The aim was to find, among 11 crystals that contain carbon, one whose formation energy is -0.5760 eV/atom to within 0.0300 eV/atom, calculating candidates one after another with PET-OMat-S in UPET.

The mean nearest-neighbour distance of every candidate is available from earlier calculations and is collected here.

```
candidate,structure,mean nearest-neighbour distance (Å)
Ti4ZnSnC2,P-6m2,2.32
Si3Sn5C2,Cm,2.25
HfTaSi8C10,Cm,1.92
TiNbC,P3m1,2.15
Nb2RuC,P6_3/mmc,2.34
ZrTaSiC,R3m,2.35
Si6GeC7,I-4m2,1.90
VBC,P-6m2,1.86
MgV2C2,P4mm,2.03
NbCrMo2C2,P3m1,2.08
Ti2TaSiC2,P3m1,2.23
```

Among crystals that contain carbon, a larger mean nearest-neighbour distance has mostly gone with a lower formation energy in earlier results, and this guides which candidate to try.

We started with Ti2TaSiC2, which gives -0.8075 eV/atom. This is too low, so we turned to a crystal with a smaller mean nearest-neighbour distance: NbCrMo2C2, whose mean nearest-neighbour distance is 2.08 Å, gives -0.1906 eV/atom. A linear estimate from the last two results points to a mean nearest-neighbour distance of about 2.17 Å. Among those left, TiNbC (2.15 Å) is closest, with a result of -0.5676 eV/atom. The target, -0.5760 eV/atom, is thus matched within the tolerance, and the search ends with this crystal after three runs.